Matching a desired maximum instantaneous d-shell moment among crystals that contain iron

One of 10 crystals that contain iron is wanted with a maximum instantaneous d-shell moment of 2.542 μB, within 0.060 μB. Candidates are calculated one at a time with PBEsol+DMFT, using w2dynamics. The geometry of each crystal came from an earlier relaxation with r2SCAN, a method other than the one used for the values here. The calculations assume a paramagnet at 600 K.

What earlier calculations tell us about the maximum lasting d-shell moment of the candidates is summarised in this table.

| candidate | structure | max. lasting moment of a d shell (μB) |
|---|---|---|
| TaFePb2O6 | Pmm2 | 4.67 |
| Fe2CoSn | F-43m | 2.56 |
| FePd3 | Cu3Au type | 3.02 |
| FeSi2 | fluorite | 0.29 |
| FeSn | P6/mmm | 1.58 |
| Al3GaFe2 | C2 | 0.06 |
| FeTe | NiAs type | 2.13 |
| Fe3As | Cu3Au type | 1.91 |
| FeCo | CsCl type | 2.42 |
| GaFe3 | Cu3Au type | 1.77 |

The choice is guided by a trend seen in earlier results for crystals that contain iron: those with a larger maximum lasting d-shell moment mostly have a larger maximum instantaneous d-shell moment as well.

To start with, FeSn is calculated and gives 2.203 μB. Being too low, the result points towards a larger maximum lasting d-shell moment, so FeTe is tried next. Its maximum lasting d-shell moment is 2.13 μB, and it yields 2.504 μB. This is within the tolerance of the target value, so this crystal is the answer.